Finding a crystal with a set density among crystals that contain indium

Out of 16 crystals that contain indium, we wanted the one whose density is 7.087 g/cm³, give or take 0.080 g/cm³. Each candidate was calculated in turn with r2SCAN+D3(BJ), using VASP 6.6.1. The mean atomic mass of every candidate was known beforehand. Here it is:

| candidate | structure | mean atomic mass (u) |
|---|---|---|
| Al4Ga2In2Te3Se5 | Pm | 78 |
| GaIn5Se6 | Cm | 93 |
| InSe | R3m | 97 |
| Al3InP4 | P-43m | 40 |
| In4Se3S | P-6m2 | 91 |
| AlIn4As3P2 | R3m | 77 |
| AlIn3Se4 | P1 | 86 |
| In4Se3S | C2/m | 91 |
| In2Te5 | Cmc2_1 | 124 |
| Ga3InSe3S | P3m1 | 74 |
| GaIn3Te4 | P3m1 | 116 |
| GaInO3 | P6_3/mmc | 47 |
| InBiTe3 | Cm | 141 |
| In4SeS3 | P1 | 79 |
| Ga3InTe2SeS | Cm | 86 |
| InBN2 | Pmm2 | 38 |

Among crystals that contain indium, a higher mean atomic mass has mostly gone with a higher density in earlier results. I used that to guide the choice.

The search begins with In4Se3S (C2/m). Its density is 5.228 g/cm³. Too low, so the next choice is a crystal whose mean atomic mass is higher. That is InBiTe3, at 141 u, and it comes out at 7.070 g/cm³. At 7.070 g/cm³, the result for InBiTe3 is within the tolerance, and the search stops after two runs.